This search seeks the biaxial strain in the (0001) plane for which the maximum zone-centre phonon frequency without LO shift of GaBPN (P3m1) equals 910.45 cm⁻¹ within 2.00 cm⁻¹. All runs are PBEsol calculations in VASP 6.6.1. Only the settings -3.6, -2.4, -1.2 and 0 % are available for calculation.

At 0 %, the first run yields 883.83 cm⁻¹.

A value that is too low at the end of the range leaves only one direction open. This was the case for the first run. The next run used -2.4 %. The calculation gave 910.69 cm⁻¹. The deviation from 910.45 cm⁻¹ is within the tolerance. In total, the search took two runs.